**Mean nearest-neighbour distance of Ti2NbGe6 (C222) as a function of biaxial strain in the (010) plane**

The aim was to find the biaxial strain in the (010) plane that brings the mean nearest-neighbour distance of Ti2NbGe6 (C222) to 2.66 Å, within 0.01 Å. I calculated it with PBE in ABINIT 10.8.3. Only the settings -3, -2, -1 and 0 % are open to calculation here.

A first calculation at 0 % gives 2.68 Å.

So far the value is too high. Since stretching a crystal usually moves its atoms apart, I moved to -1 %, which gives 2.66 Å.

The result meets the target of 2.66 Å within the tolerance, so the search ends after two runs.